**A target electron affinity: choosing among sheets that contain selenium**

To find which of 9 sheets that contain selenium has an electron affinity of 5.37 eV, within 0.04 eV, we run rVV10 calculations in VASP 6.6.1 on one candidate at a time. The structures used here come from an earlier relaxation with PBE+D3(BJ), a different method. The table below lists the band gap of every candidate, taken from earlier calculations.

```
candidate          form  band gap (eV)
GaInSe2    single layer          1.626
Sn3Se2S4       2 layers          0.798
GeSnSe4    single layer          0.151
ZnCd3Se4   single layer          1.851
Hf3SeS5        2 layers          0.871
HfSe2          4 layers          0.328
GaInSeS    single layer          1.224
Hf2SeS3    single layer          0.834
MoSe2          3 layers          0.879
```

Among sheets that contain selenium, a larger band gap mostly goes with a smaller electron affinity, according to earlier results. This helps us choose. Starting with Hf2SeS3, we get an electron affinity of 5.21 eV. The result is below the target, so we move to a smaller band gap. The crystal Sn3Se2S4, at 0.798 eV, gives 5.38 eV. That matches 5.37 eV closely enough, and we have found our crystal.